We require a crystal, from 12 crystals that contain phosphorus, whose maximum zone-centre phonon frequency without LO shift is 615.6 cm⁻¹ (tolerance 10.0 cm⁻¹). Each candidate is calculated in turn with GPAW 26.7.0 at the PBE level. Previous calculations provide the mean nearest-neighbour distance for each candidate, as follows.

| candidate | structure | mean nearest-neighbour distance (Å) |
|---|---|---|
| In4As3P | Pmm2 | 2.63 |
| BP | wurtzite | 1.96 |
| TaVP2 | Imm2 | 2.45 |
| Li6BiP | P-6m2 | 2.57 |
| BaNaIn3P4 | P-43m | 2.69 |
| In3SbAsP | Imm2 | 2.67 |
| LiPSe2 | C2/m | 2.41 |
| InPS3 | Immm | 2.29 |
| Na3Li3P2 | P3m1 | 2.69 |
| TaP | rock salt | 2.53 |
| AlGaBiP | Pmm2 | 2.52 |
| NbP | I4_1md | 2.54 |

Earlier results for crystals that contain phosphorus show that those with a larger mean nearest-neighbour distance mostly have a lower maximum zone-centre phonon frequency without LO shift. This guides the choice of candidates. LiPSe2 was calculated first and gives 385.1 cm⁻¹. The value falls short of the target. We therefore moved to BP, whose mean nearest-neighbour distance is smaller at 1.96 Å, and obtained 797.9 cm⁻¹. Since the value is too high, the search moves to a larger mean nearest-neighbour distance and takes InPS3 (2.29 Å), which yields 617.7 cm⁻¹. That identifies the crystal sought. The search is complete after three runs.